# Adjustment of strain along [010] under uniaxial stress to set the minimum direct gap of SiO2 (C222_1)

At which strain along [010] under uniaxial stress does the minimum direct gap of SiO2 (C222_1) come to 7.24 eV, within 0.01 eV? Runs with HSE06+D3(BJ)-ATM in the unnamed code were made to find out. Relaxation of the structures had been done with PBEsol, ahead of the calculations listed here. Runs were possible only at the following settings: 0, +1.5, +3 and +4.5 %.

The first run, at +1.5 %, gave 7.34 eV. Too high so far. One run alone could not show the direction, and a second was made at +3 %, with 7.32 eV.

The step had helped but fell short, and a run further on at +4.5 % gave 7.24 eV. The result fell within the tolerance, and no further runs were needed.